The aim is to find, among 15 crystals of two elements, one with a density of 19.693 g/cm³, give or take 0.400 g/cm³. Candidates are calculated one by one with revPBE in SIESTA.

Each candidate's mean atomic mass is already available. Here they are.

```
candidate           mean atomic mass (u)
Nb2O5 (C2/m)                          38
Ta2O5 (Pmmn)                          63
CO2 (P4_12_12)                        15
HfIr3 (Cu3Au type)                   189
ZrIr (CsCl type)                     142
SiGe (Imm2)                           50
Si3N4 (P6_3/m)                        20
Co3Ir (P-6m2)                         92
NbMo2 (CdI2 type)                     95
Pd3Ir (Cu3Au type)                   128
TaC (NiAs type)                       96
CaTl3 (Cu3Au type)                   163
ZrCu (R-3m)                           77
SiC (Imm2)                            20
TiAg (P4/nmm)                         78
```

In earlier results for crystals of two elements, a higher density mostly came with a higher mean atomic mass, so the mean atomic mass serves as a guide.

Candidate one is Si3N4, and it gives 3.083 g/cm³. Since the value falls short, we turn to HfIr3, with a higher mean atomic mass of 189 u. The result is 19.868 g/cm³. This crystal meets the target, so the search is done.